## Screening crystals that contain selenium for a chosen static permittivity

Which of 12 crystals that contain selenium has a static permittivity of 10.1, within 0.2? I calculated the static permittivity with PBEsol in VASP, one candidate at a time.

Earlier calculations give the band gap of all candidates, as listed below.

```
candidate   structure  band gap (eV)
MgZn3Se4        P-43m          1.472
Zn2BeSe2S        P3m1          1.877
Be4SeS3         P-43m          2.436
VCu3Se2S2        Cmm2          0.861
Na4SeSO8         F222          3.653
LaTlSe2          R-3m          1.435
SiSe2          P3_221          1.423
Al2Ag2SeS3         C2          1.628
Be3HgSe2S2       P3m1          1.359
LiGaSe2         I-42d          2.118
MgCdSeS            Cm          1.498
SiSnSe2S2          C2          1.601
```

I relied on a trend seen in earlier results for crystals that contain selenium: where the band gap is larger, the static permittivity mostly falls.

For the first candidate, Zn2BeSe2S, the static permittivity is 9.5.

Too low, so I looked for a smaller band gap and took Al2Ag2SeS3 (1.628 eV). The result is 8.6.

Here the result for Al2Ag2SeS3 went against the rule of thumb, away from the target. Since the band gap does not settle it, the search continues. Since the result is too low, the next candidate has a smaller band gap. I chose Be3HgSe2S2 (1.359 eV), which gives 10.1.

So this is the crystal that the search was meant to find, reached after three runs.